This entry records a search for the pressure at which VAlGe2 (R3m) has a volume per atom of 17.61 Å³, to within 0.20 Å³. All runs use PBEsol in GPAW. Calculations could be carried out only at the following settings: 0, 5, 10 and 20 GPa.

At 5 GPa, the result was 17.05 Å³.

It is known that pressure lowers the volume per atom. As the present value is too low, the search moved to 0 GPa, which gave 18.07 Å³.

The target of 17.61 Å³ is bracketed by the results for 0 GPa and 5 GPa, which are neighbours among the available settings. Both miss the tolerance, so no setting is accepted. The result for 0 GPa is the closest, at 18.07 Å³. By linear interpolation the target would be reached at about 2.3 GPa.